Selection of a crystal by Fermi velocity from crystals of space group P3m1

Which of 12 crystals of space group P3m1 has a Fermi velocity of 2.2 ×10⁵ m/s, within 0.2 ×10⁵ m/s? The Fermi velocity is calculated with PBE in GPAW 26.7.0, one candidate at a time. All calculations start from structures relaxed earlier with PBEsol.

Candidates, with their mean atomic mass as already known:

| candidate | mean atomic mass (u) |
|---|---|
| TaNbN2 | 75.5 |
| CoCuSbAs | 79.8 |
| Mn2PCl | 44.1 |
| CoCuRu | 74.5 |
| Ni2PCl | 46.0 |
| NbWC | 96.3 |
| Ni2NCl | 41.7 |
| MnNiPt | 102.9 |
| Fe2NCl | 40.3 |
| GaAuSe2 | 106.2 |
| GaSbPN | 59.1 |
| CuBiS2 | 84.2 |

The choice of the next candidate follows a trend from earlier results for crystals of space group P3m1: where the mean atomic mass is higher, the Fermi velocity is mostly higher as well.

Run 1: CuBiS2, with a Fermi velocity of 3.8 ×10⁵ m/s. Too high. A crystal with a lower mean atomic mass is chosen, CoCuRu (74.5 u), and gives 2.9 ×10⁵ m/s. A straight line through the two latest results gives a mean atomic mass of about 67.0 u. GaSbPN comes nearest with 59.1 u, and its result is 11.5 ×10⁵ m/s. The result for GaSbPN runs against the expected trend. The mean atomic mass does not fully determine the outcome. Further candidates follow. Since the value is above the target, the search moves to a lower mean atomic mass. Ni2NCl, at 41.7 u, yields 2.5 ×10⁵ m/s. A straight line through the last two results puts the target at a mean atomic mass of about 41.1 u. Of the remaining candidates, Fe2NCl comes nearest (40.3 u) and gives 2.3 ×10⁵ m/s. The search ends with this crystal.